# Target density of states near the Fermi level within films with (001) faces

Goal: find which of 10 films with (001) faces has a density of states near the Fermi level of 0.452 states/eV per atom, within 0.010 states/eV per atom. We calculate the density of states near the Fermi level one candidate at a time with PW91 in VASP.

Earlier calculations give the mean nearest-neighbour distance for all candidates, collected in this table.

| candidate | crystal structure | film | mean nearest-neighbour distance (Å) |
|---|---|---|---|
| W3Si4As2(001) | – | 12 Å, As at the surface | 2.6360 |
| NbSi2(001) | I4/mmm | 4.1 Å | 2.5092 |
| Cu2Au2SnSb(001) | – | 13 Å, Sb at the surface | 2.7378 |
| W3Si4Ge2(001) | – | 12 Å, Ge at the surface | 2.6245 |
| W2Mo(001) | Fmmm | 6.7 Å | 2.6919 |
| Cu2Au2SnPb(001) | – | 13 Å, Pb at the surface | 2.7513 |
| CuAuSn(001) | – | 13 Å, Sn at the surface | 2.7543 |
| InCu2Au2Sn(001) | – | 13 Å, In at the surface | 2.7519 |
| AlNi(001) | P2_13 | 6.9 Å | 2.3993 |
| WSi2(001) | – | 12 Å, Si at the surface | 2.5752 |

Earlier results for films with (001) faces show that those with a larger mean nearest-neighbour distance mostly have a lower density of states near the Fermi level, which helps pick the next candidate. We started with WSi2(001). Its density of states near the Fermi level comes out at 0.518 states/eV per atom. The last result is above the target, so the search moves to a larger mean nearest-neighbour distance. W3Si4Ge2(001), with 2.6245 Å, gives 0.654 states/eV per atom. That went the wrong way for W3Si4Ge2(001). Mean nearest-neighbour distance clearly isn't the whole story, but the search goes on. Since the value exceeds the target, the next candidate is CuAuSn(001), whose mean nearest-neighbour distance is larger at 2.7543 Å. Its result is 0.459 states/eV per atom. So this crystal is the one the search was after. Done after three runs.